Volume per atom of W2Te3Se (Pm) as a function of strain along [010] under uniaxial stress

This search uses r2SCAN+D3(BJ) in VASP 6.6.1 to find out at which strain along [010] under uniaxial stress the volume per atom of W2Te3Se (Pm) comes to 24.78 Å³, within 0.02 Å³. For this, the options are -1.5, 0, +1.5 and +3 %, with nothing outside that list.

The search opens with a run at 0 %. The result is 24.91 Å³.

So far the result is too high, and stretching a crystal usually gives it more volume. That points to −1.5 %, and the run there gives 24.78 Å³.

This is close enough to 24.78 Å³, and the search ends.